Which of 12 crystals of space group Cm has a density of 4.68 g/cm³, within 0.10 g/cm³? We calculate the density one candidate at a time with PBE+D3(BJ) in GPAW 26.7.0. The mean atomic mass of each candidate is already known and listed below:

```
candidate	mean atomic mass (u)
Sc3BiTe5Se	106.1
Nb3TeSe5	89.0
ZrHf3Te4Se2S2	113.3
ZrHf2Te3Se3	118.7
ScCuI3Br	94.9
Mo4Se7S	80.7
Ga3Se2S	66.5
Ta2BiPS4O4	66.2
Ga8Se5S3	65.6
SbAsTe2Se	106.2
TaNbPdSe6	94.9
Ga8Te3Se3S2	77.6
```

Earlier results for crystals of space group Cm show that those with a higher mean atomic mass mostly have a higher density. We use this to guide the choice.

The calculation for Sc3BiTe5Se, our first candidate, gives a density of 6.25 g/cm³. That result is too high, so a crystal with a lower mean atomic mass comes next: Ga8Te3Se3S2, whose mean atomic mass is 77.6 u. It gives 4.94 g/cm³. The linear estimate from the last two results points to a mean atomic mass near 71.9 u. The nearest remaining crystal is Ga3Se2S (66.5 u), which gives 4.68 g/cm³. This crystal meets the target, and the search ends after three runs.